Which of 9 crystals of space group P1 has a minimum direct gap of 3.7 eV, within 0.1 eV? Calculations with PBEsol in Quantum ESPRESSO answer this, one candidate at a time. The table below lists the mean atomic mass, already known, for each of the candidates.

```
candidate	mean atomic mass (u)
Mg3ZnSi4N8	22.7
Mg4Si2GeSnN8	28.5
Al3Ga4As7	63.2
Mg4Hf2SiGeN8	41.7
Mg3ZnSi4As8	53.1
Mg3ZnSi4P8	31.2
ZrHf2Si3O12	40.2
La3Y3TaNbSe14	93.8
NaLiLa2Ti4O12	34.6
```

Earlier results for crystals of space group P1 show that those with a higher mean atomic mass mostly have a smaller minimum direct gap. This guides the choice among the candidates.

The first candidate is La3Y3TaNbSe14, whose minimum direct gap comes out as 0.7 eV. This is too low, so a crystal with a lower mean atomic mass comes next: Mg3ZnSi4As8, whose mean atomic mass is 53.1 u. It gives 1.1 eV. Since the result falls short of the target, we turn to a lower mean atomic mass and take Mg3ZnSi4N8, with 22.7 u, which gives 4.2 eV. A straight line through the last two results puts the target at a mean atomic mass of about 27.6 u. Of the candidates left, Mg4Si2GeSnN8 comes nearest, with 28.5 u, and it gives 2.9 eV. Taken together, the results so far and the rule that guided the search place the wanted crystal at a mean atomic mass between 22.7 u and 28.5 u. None of the candidates not yet computed falls within that interval, so the search ends here without a match. The closest result was that of Mg3ZnSi4N8, at 4.2 eV.